This search aims to find the biaxial strain in the (11-20) plane at which Ti6ZnSn (P-6m2) attains a strain normal to the plane of 0.4 %, to within 0.1 %, using PBEsol calculations in VASP. Runs were possible at -1, -0.5, +0.5 and +1 % and at no other settings, which limits the question to these points.

The search opens with a run at +0.5 %, which gives -0.4 %.

The value so far was too low. Because a crystal that is stretched in a plane usually gets thinner across it, the next run used -0.5 %, which gave 0.5 %. That is close enough to the target of 0.4 %, and the search is complete after two runs.